The task was to find the pressure at which the maximum zone-centre phonon frequency without LO shift of CdZnS2 (P-4m2) reached 330.81 cm⁻¹, within 1.00 cm⁻¹. This was answered with calculations using PBEsol in the unnamed plane-wave code. Only the settings 0, 1.5, 3 and 4.5 GPa were accessible to the calculations.

The first run, at 0 GPa, gave 305.36 cm⁻¹. The opening run sat at one end of the range of settings, and its result was too low. That left settings on one side only, and the run at 1.5 GPa that followed gave 314.14 cm⁻¹. A straight line through the last two runs reached the target at about 4.3 GPa. The nearest available setting was 4.5 GPa, which gave 330.25 cm⁻¹. That result was close enough to 330.81 cm⁻¹, so the search stopped after three runs.

The following table records every run, in the sequence in which it was done.

```
pressure (GPa)  max. phonon at Γ, no LO shift (cm⁻¹)
0                                             305.36
1.5                                           314.14
4.5                                           330.25
```